We look for the biaxial strain in the (0001) plane that gives K5CuSb2 (R-3m) a strain normal to the plane of 0.522 %, within 0.040 %. Each run is a PBEsol calculation in the unnamed plane-wave code. Pick the setting from this list: -2.4, -1.2, +1.2 and +2.4 %. Other values cannot be run.

Run 1 is at +1.2 %. We get −0.194 %. So far the result is too low. We use a known fact here: a crystal that is stretched in a plane usually gets thinner across it. This points to −2.4 %, which gives 0.495 %. This is close enough to 0.522 %. We stop after two runs.